Which of 14 crystals of space group C2/m has a net spin moment per atom of 0.944 μB, within 0.060 μB? To find out, the net spin moment per atom was calculated for one candidate after another with r2SCAN in VASP. The geometries come from an earlier relaxation with PBEsol.

Values of the density of states near the Fermi level from earlier calculations are available for all the candidates and are listed in the table.

```
candidate,DOS within 0.2 eV of the Fermi level (states/eV per atom)
Sr2RuSnO6,0.4
V3S4,0.3
Sr2HfRuO6,0.3
Ni2PdPt,0.7
Co3Ni2,0.8
CoNi2Cu,0.9
V3Te4,0.5
FeNi,0.7
Fe3Ni2Pd,0.7
CaZrMn4Si4,0.5
V3Se4,0.4
ScFeBi2O6,0.1
FeRuBi2O6,0.3
Cr2NiS4,0.5
```

In earlier results for crystals of space group C2/m, the density of states near the Fermi level and the net spin moment per atom mostly rise together, with a higher density of states near the Fermi level going with a larger net spin moment per atom, and this guided the choice.

The search started with ScFeBi2O6, giving a net spin moment per atom of 0.491 μB. Since the result is too low, I moved to V3S4, whose density of states near the Fermi level is higher at 0.3 states/eV per atom, and this gives 0.286 μB. The result for V3S4 moved away from the target, against the rule of thumb, so the density of states near the Fermi level is clearly not all that matters. The search continues below. Since the result is too low, I moved to V3Te4, whose density of states near the Fermi level is higher at 0.5 states/eV per atom, and this gives 0.959 μB. The result is within the tolerance of the target, which means this is the crystal being looked for. The search took three runs.